### Finding the biaxial strain in the (001) plane at which GaIn3N4 (C2/m) reaches a target strain normal to the plane

The question is at which biaxial strain in the (001) plane the strain normal to the plane of GaIn3N4 (C2/m) reaches -1.0 %, within 0.1 %. We answer it with PBEsol calculations in VASP 6.6.1. The settings we can actually compute are -1.6, -0.8, +0.8 and +1.6 %, and no others.

Run one, at +0.8 %: -0.6 %. We are too high at the moment. We know that a crystal that is stretched in a plane usually gets thinner across it. That points to +1.6 %, which gives -1.1 %. That is within the tolerance, so the search stops here.